**Screening crystals that contain niobium by formation energy**

We ask which of 11 crystals that contain niobium has a formation energy of −0.6158 eV/atom, within 0.1000 eV/atom. We compute the formation energy for one candidate at a time with r2SCAN in the unnamed plane-wave code. Each candidate is listed with its known mean atomic mass.

| candidate | structure | mean atomic mass (u) |
|---|---|---|
| NbCr2 | P6_3/mmc | 65.63 |
| Zr2TaNbN4 | P-6m2 | 64.04 |
| ZrTaNb2N4 | P-6m2 | 64.25 |
| TaNbO5 | Pmc2_1 | 50.55 |
| Nb3P | I-42m | 77.42 |
| Nb2VC3 | P-3m1 | 45.46 |
| NbPbO3 | cubic perovskite | 69.62 |
| NbW2Si6 | Fmmm | 69.90 |
| NbCu6Mo | P4/mmm | 71.27 |
| Ti2NbMoN2 | Imm2 | 52.10 |
| NbSiO4 | Cmmm | 30.83 |

The choice of candidates follows a trend in earlier results for crystals that contain niobium. There, a higher mean atomic mass mostly comes with a higher formation energy.

1. NbSiO4 is calculated first. The result is −2.7793 eV/atom.
2. Since the value is below the target, we try Zr2TaNbN4, with a higher mean atomic mass of 64.04 u. This gives −1.5643 eV/atom.
3. This falls short of the target. The next candidate has a higher mean atomic mass. We choose Nb3P, with 77.42 u, which yields −0.6830 eV/atom.

This lies within the tolerance, so this crystal is the one looked for.